Locating the biaxial strain in the (100) plane at which InTe (I4/mcm) attains a given density

We sought the biaxial strain in the (100) plane at which the density of InTe (I4/mcm) reaches 6.074 g/cm³ to within 0.010 g/cm³, using r2SCAN calculations in VASP. Runs are available at -2.4, -1.6, -0.8 and 0 % and at no other settings.

The search started at 0 %, where the value obtained was 6.038 g/cm³. The current result was too low, and given that stretching a crystal usually lowers its density, the appropriate next setting was −0.8 %. This run returned 6.093 g/cm³. No setting met the tolerance. The target of 6.074 g/cm³ lies between the results for −0.8 % and 0 %, which are neighbouring settings, but neither result is close enough. The nearer of the two is −0.8 %, with 6.093 g/cm³, and linear interpolation between them places the target at about −0.52 %.